Among 10 crystals that contain zinc, which has a maximum zone-centre phonon frequency without LO shift of 372.4 cm⁻¹, within 10.0 cm⁻¹? To find out, we calculated the maximum zone-centre phonon frequency without LO shift of one candidate at a time with PBE in the unnamed code. Earlier calculations give the mean nearest-neighbour distance of every candidate. These values are collected in the table below.

| candidate | structure | mean nearest-neighbour distance (Å) |
|---|---|---|
| ScZnTlO4 | R3m | 2.071 |
| ZnAl2Se4 | I-4 | 2.434 |
| Mg2Zn2TeSe3 | P3m1 | 2.563 |
| KZnF3 | cubic perovskite | 2.235 |
| Zn5Te2S3 | R3m | 2.414 |
| Mg6Zn2GaN | P4/mmm | 2.435 |
| MnZn3 | Cu3Au type | 2.695 |
| MgZn4S5 | R3m | 2.365 |
| ZnF2 | P4_2/mnm | 2.067 |
| Mg2ZnCdSe4 | Pm | 2.551 |

In earlier results for crystals that contain zinc, the mean nearest-neighbour distance and the maximum zone-centre phonon frequency without LO shift mostly move in opposite directions, so that a larger mean nearest-neighbour distance goes with a lower maximum zone-centre phonon frequency without LO shift. We use this to pick candidates.

1. A first calculation for Mg2ZnCdSe4 gives 279.6 cm⁻¹.
2. This is below the target, so we turned to Zn5Te2S3, whose mean nearest-neighbour distance of 2.414 Å is smaller. Its result is 315.1 cm⁻¹.
3. A straight line through the last two results puts the target at a mean nearest-neighbour distance of about 2.193 Å. Of the candidates left, KZnF3 comes nearest (2.235 Å), and it gives 376.0 cm⁻¹.

With this result, the crystal is identified after three runs.